To find the thickness of a film with (001) faces that brings the mean nearest-neighbour distance of Nb2W (I4/mmm) to 2.745 Å, within a tolerance of 0.002 Å, a sequence of SG4 calculations was run with VASP 6.6.1. Calculations are available only at 4.9, 9.7, 14.6 and 19.4 Å, so the answer has to be drawn from these settings.

At 19.4 Å, the initial calculation yields 2.752 Å. A value that is too high at the very end of the range leaves only the settings on one side to be tried, and the search accordingly moved to 9.7 Å, where the result was 2.734 Å. With the target enclosed by the values at 9.7 Å and 19.4 Å, a run at the intermediate setting 14.6 Å follows, giving 2.746 Å. This value is within the tolerance of the target, so no further runs were needed, and the search was complete after three runs.